## Target elastic constant C44 among crystals that contain potassium

This page records a search among 11 crystals that contain potassium for an elastic constant C44 of 13.06 GPa, within 0.60 GPa. Each candidate is calculated in turn with PET-MAD-S 1.6 in UPET 0.3.1.

From earlier calculations, the following values of volume per atom are available for the candidates:

```
candidate	structure	volume per atom (Å³)
K2Be2SbAs	P-6m2	25.262
K2MgCl2F2	I4/mmm	23.274
K4CdAs2	R-3m	38.396
K2Ag2TeSe	P4mm	28.244
KTiS2	P-3m1	20.547
KClF4	I4/mcm	16.731
K2Mg2SbP	P3m1	34.829
K2Cd2SbP	P3m1	34.804
K6TaNbSe8	R3	32.588
K2AgAs	P6_3/mmc	28.911
KTe2Se6	R-3m	34.476
```

For crystals that contain potassium, earlier results indicate that the elastic constant C44 is mostly lower when the volume per atom is larger. This trend was applied when selecting candidates. A first calculation for K4CdAs2 yields 3.16 GPa. The result is below the target. K6TaNbSe8, whose volume per atom is smaller (32.588 Å³), is calculated next, and 9.38 GPa is obtained. The linear estimate from the last two results is a volume per atom of about 29.152 Å³. The remaining candidate nearest to that is K2AgAs, at 28.911 Å³, and it gave 12.71 GPa. This crystal matches the target of 13.06 GPa within the tolerance and is taken as the result of the search.